### Which of the crystals of space group Immm has the desired mean nearest-neighbour distance?

We search among 11 crystals of space group Immm for one whose mean nearest-neighbour distance equals 2.7581 Å to within 0.0300 Å. Each candidate is calculated in turn, using PET-OMAD-S in UPET.

The mean atomic mass is already known for every candidate, and the table below lists it.

```
candidate  mean atomic mass (u)
Ag5I2Cl3                   90.0
Sr2CdPt2                  135.6
TiGe3O8                    32.8
HfTi3O8                    37.5
Ca2MgPd2                   63.5
ZrTi2C3                    37.2
NiW2B2                     89.6
Zr4HfN5                    61.3
Nb3CN2                     53.1
Zr2SiGe                    70.8
NbAl2C3                    30.5
```

In earlier results for crystals of space group Immm, a higher mean atomic mass has mostly been accompanied by a larger mean nearest-neighbour distance. We use this trend to decide which of the candidates to examine. We start with HfTi3O8, for which the calculation gives 1.9554 Å. That result is too low, so a crystal with a higher mean atomic mass comes next: Ag5I2Cl3, whose mean atomic mass is 90.0 u. It gives 2.7536 Å. This crystal is therefore the one the search was looking for.